Among 10 crystals that contain germanium, one with a degree of spin polarisation near the Fermi level of 32.03 %, within 2.00 %, is sought. Candidates are calculated one at a time with PBE in SIESTA 5.4.2. Before these calculations, all structures had been relaxed with PBEsol.

Known values of mean atomic mass for the candidates:

```
candidate     structure  mean atomic mass (u)
CaMn2Ge2         I4/mmm                  59.0
ScFeGe            P-62m                  57.8
PdRuGe           P4/nmm                  93.4
Sc2NiGeN4         P-6m2                  34.7
Nb3Co3SiGe2         P-6                  69.9
Sc2CoGeN4         P-6m2                  34.7
Mn3Ge        Cu3Au type                  59.4
MgFeGe            P-62m                  50.9
Co3Ge2            P-6m2                  64.4
Fe6GeAs            R-3m                  60.3
```

For crystals that contain germanium, earlier results link a higher mean atomic mass to lower values of degree of spin polarisation near the Fermi level in most cases, which guides the choice of candidate.

The first result, for Mn3Ge, is 54.16 %. This is more than the target, which points toward a higher mean atomic mass. Nb3Co3SiGe2, with 69.9 u, gives 18.60 %. By a straight line through the last two points, the target lies at a mean atomic mass near 65.9 u. The closest candidate left, Co3Ge2 at 64.4 u, yields 33.40 %. This is the crystal that was looked for, and the search ends.